The aim is to find the strain along [0001] under uniaxial stress at which the density of SiGe3 (P-6m2) reaches 4.55 g/cm³, within 0.01 g/cm³. This is determined by calculations with PBEsol in GPAW. The setting can take only the values -2, -1, 0, +1 and +2 %, and no others are available for calculation.

Starting at -2 %, the calculation gives 4.67 g/cm³. At this stage the result was too high. It is known that stretching a crystal usually lowers its density. Accordingly, the search moved to 0 %, where the calculated value was 4.61 g/cm³.

Drawing a straight line through the two latest results gives about +2.0 % for the target. The run is made at +2 %, the nearest available setting, and yields 4.54 g/cm³. This result lies within the tolerance, and the search ended.